Target: a bulk modulus of 248.9 GPa, within 9.0 GPa. Candidates: 17 crystals of two elements. Each is calculated with MS2 in VASP 6.6.1, one at a time. Earlier calculations provide the mean nearest-neighbour distance for all candidates. They are listed here.

```json
[
  {"candidate": "GaAs", "structure": "zinc blende", "mean nearest-neighbour distance (Å)": 2.44},
  {"candidate": "InSb", "structure": "rock salt", "mean nearest-neighbour distance (Å)": 3.01},
  {"candidate": "PbS", "structure": "rock salt", "mean nearest-neighbour distance (Å)": 2.96},
  {"candidate": "GePb", "structure": "zinc blende", "mean nearest-neighbour distance (Å)": 2.74},
  {"candidate": "SnSb", "structure": "rock salt", "mean nearest-neighbour distance (Å)": 3.04},
  {"candidate": "AlRh", "structure": "CsCl type", "mean nearest-neighbour distance (Å)": 2.57},
  {"candidate": "RbI", "structure": "CsCl type", "mean nearest-neighbour distance (Å)": 3.84},
  {"candidate": "AlNi", "structure": "CsCl type", "mean nearest-neighbour distance (Å)": 2.48},
  {"candidate": "GaN", "structure": "rock salt", "mean nearest-neighbour distance (Å)": 2.10},
  {"candidate": "PbSe", "structure": "rock salt", "mean nearest-neighbour distance (Å)": 3.07},
  {"candidate": "MgTe", "structure": "NiAs type", "mean nearest-neighbour distance (Å)": 2.96},
  {"candidate": "HfN", "structure": "rock salt", "mean nearest-neighbour distance (Å)": 2.25},
  {"candidate": "ScN", "structure": "rock salt", "mean nearest-neighbour distance (Å)": 2.25},
  {"candidate": "SiPb", "structure": "zinc blende", "mean nearest-neighbour distance (Å)": 2.70},
  {"candidate": "HfC", "structure": "rock salt", "mean nearest-neighbour distance (Å)": 2.31},
  {"candidate": "InSb", "structure": "zinc blende", "mean nearest-neighbour distance (Å)": 2.82},
  {"candidate": "MgTe", "structure": "wurtzite", "mean nearest-neighbour distance (Å)": 2.80}
]
```

The choice is guided by earlier results for crystals of two elements. In these, the bulk modulus is mostly lower where the mean nearest-neighbour distance is larger.

A first calculation on PbSe gives 54.5 GPa.

Too low. Next is ScN, whose mean nearest-neighbour distance is smaller at 2.25 Å. The result is 220.4 GPa.

A straight line through the last two results puts the target at a mean nearest-neighbour distance of about 2.11 Å. Of those left, GaN is nearest, with 2.10 Å. It gives 246.5 GPa.

This crystal matches the target. No further candidates are needed.